Candidates are drawn from 10 crystals that contain copper, and for each in turn the density is calculated with PBE in VASP 6.6.1. The aim is a value of 5.769 g/cm³, within 0.200 g/cm³. The candidates and their known mean atomic masses are listed here.

```
candidate   structure  mean atomic mass (u)
AlCuMo2O8          P2                    34
Cu2AgSn          Ama2                    88
ZnCo4CuS8       F-43m                    44
Al3Cu          P4/mmm                    36
Ni2CuTeO6          R3                    40
RbInCuN2        P-4m2                    58
NiCu2Sn          Cmcm                    76
SrCu2Sb2       P4/nmm                    92
Al8Cu2PtRu         C2                    53
Al3Ni2Cu2        C2/m                    46
```

The choice is guided by earlier results for crystals that contain copper, in which a higher mean atomic mass is mostly accompanied by a higher density. Starting with Cu2AgSn, one obtains 8.961 g/cm³. The result exceeds the target. The next candidate is therefore ZnCo4CuS8, whose mean atomic mass is lower at 44 u, and it yields 4.726 g/cm³. Linear estimation from the last two results points to a mean atomic mass near 55 u. Al8Cu2PtRu, whose mean atomic mass is 53 u, is the closest left, and it gives 5.702 g/cm³. This crystal meets the target within the tolerance and is the one sought, found after three runs.